# The share of Si replaced by Sb at which TiSi (Pnma) attains a given density of states near the Fermi level

For TiSi (Pnma), the aim is a density of states near the Fermi level of 0.399 states/eV per atom, within 0.006 states/eV per atom, by adjusting the share of Si replaced by Sb. Each run is calculated with PBE in SIESTA. The crystal structures had been relaxed beforehand with PBEsol. No settings other than 0, 6.25, 12.5 and 25 % were accessible to the calculations.

Starting at 25 %, the result is 0.523 states/eV per atom. The first run, at the extreme end of the available settings, gives a value above the target, so only the settings on one side remain. The next is 6.25 %, which gives 0.419 states/eV per atom. By a linear estimate from the last two runs, the target lies at about 2.6 %. The nearest setting, 0 %, yields 0.398 states/eV per atom. This is close enough to the target, and three runs suffice.